**Finding the biaxial strain in the (100) plane that gives Ag2CO3 (P2_1/m) a target maximum zone-centre phonon frequency without LO shift**

This page tracks a search for the biaxial strain in the (100) plane that brings the maximum zone-centre phonon frequency without LO shift of Ag2CO3 (P2_1/m) to 1482 cm⁻¹ within 1 cm⁻¹, with each run done in the unnamed code at the PBEsol level. The settings open to us are 0, +1.5, +3 and +4.5 %, and no runs are possible in between.

At 0 %, the first calculation yields 1496 cm⁻¹. The first run used the setting at the very end of the range, and its result came out too high. That leaves only the settings on one side of it, so the next run used +3 %, which gave 1482 cm⁻¹. The result is within the tolerance, which completes the search after two runs.